At what pressure does the elastic constant C11 of LaS (rock salt) come to 232.6 GPa, give or take 4.0 GPa? This search answers the question with PBEsol calculations run in Quantum ESPRESSO. Runs are available at 0, 2, 4 and 6 GPa and at no other settings.

A first calculation at 0 GPa returns 222.0 GPa. With the starting setting at the edge of what is available and its result below the target, the search can only proceed in one direction. It moves to 4 GPa, where the calculation returns 266.0 GPa. Between 0 GPa and 4 GPa the result crosses the target, so the next run is at 2 GPa. It gives 244.3 GPa. We therefore have to stop without a setting that meets the target. The results for 0 GPa and 2 GPa bracket the target of 232.6 GPa, but both miss the tolerance. 0 GPa comes closest, giving 222.0 GPa. A straight line between the two results crosses the target at about 1.0 GPa.